**Finding the share of Al replaced by Zn at which TaNbAl6 (P4/mmm) reaches a set density of states near the Fermi level**

The aim is the share of Al replaced by Zn at which the density of states near the Fermi level of TaNbAl6 (P4/mmm) comes to 0.175 states/eV per atom, within 0.007 states/eV per atom. The runs use PBE in VASP 6.6.1. The accessible settings are limited to 0, 4.17, 8.33 and 16.67 %.

Starting at 16.67 %, the value is 0.302 states/eV per atom.

An extreme setting was tried first and returned a value above the target. The search continues on the one side left, with 8.33 %, which gives 0.225 states/eV per atom.

A straight line through the two latest results meets the target near 2.9 %, so the next run uses 4.17 % and gives 0.192 states/eV per atom.

Still short of the target after a step in the right direction. Going on to 0 % gives 0.170 states/eV per atom.

The value falls within the tolerance, and no further runs are needed.

An interpolation between runs puts the setting for exactly 0.175 states/eV per atom near 0.95 %.